At what strain along [0001] under uniaxial stress does the band gap of ScGeSb3S7 (P3m1) reach 0.757 eV, within 0.007 eV? To be settled by r2SCAN+rVV10 calculations in the unnamed plane-wave code. Calculations are limited to the settings -3, -2, -1 and 0 %.

The first calculation, at 0 %, comes out at 0.793 eV. An end setting was used first and its value is too high. Only one side is left to search, and -1 % comes next, with 0.752 eV. Inside the tolerance, so search finished. Total: two runs. By interpolation between the runs, the setting for exactly 0.757 eV is about -0.88 %.